## Searching among crystals of space group R-3 for a chosen minimum direct gap

Which of 13 crystals of space group R-3 reaches a minimum direct gap of 3.6 eV, within 0.2 eV? We compute candidates one by one using SCAN in VASP. The structures come from an earlier relaxation with PBEsol, a different method from the one used here.

The mean atomic mass is already known for every candidate:

```
candidate  mean atomic mass (u)
MgGeS3                     38.6
TaNbAg2O6                  58.6
BaTiB2O6                   30.3
MgSnO3                     38.2
TlAgGe2O6                  55.4
MnCoO3                     32.4
CaMgC2O6                   18.4
MgGeO3                     29.0
Li8HfO6                    22.0
Li8SnO6                    18.0
Ba2LaTaO6                  69.1
GaInO3                     46.5
ScInO3                     41.6
```

The choice follows a trend from earlier results: in crystals of space group R-3, the mean atomic mass and minimum direct gap mostly move in opposite directions, so a higher mean atomic mass points to a smaller minimum direct gap.

We begin the search at TaNbAg2O6, which yields 1.8 eV. Too low. We pick ScInO3 with a lower mean atomic mass of 41.6 u and obtain 3.6 eV. This crystal fits 3.6 eV, so the search closes after two runs.